**Finding the shear strain between [010] and [001] at which MgSiN2 (Pna2_1) reaches a wanted minimum direct gap**

For MgSiN2 (Pna2_1), we ask which shear strain between [010] and [001] gives a minimum direct gap of 4.68 eV, with a tolerance of 0.01 eV, and answer it with LDA runs in Quantum ESPRESSO. Runs can be performed at 0, +2.25, +4.5 and +6.75 %, but not at any intermediate setting.

Our first run is at 0 % and gives 4.75 eV. The first run used an end setting of the range and gave a value that is too high, so only settings on one side remain. We therefore continue with +4.5 %, which gives 4.69 eV. That result meets the target of 4.68 eV within the tolerance, and we stop after two runs.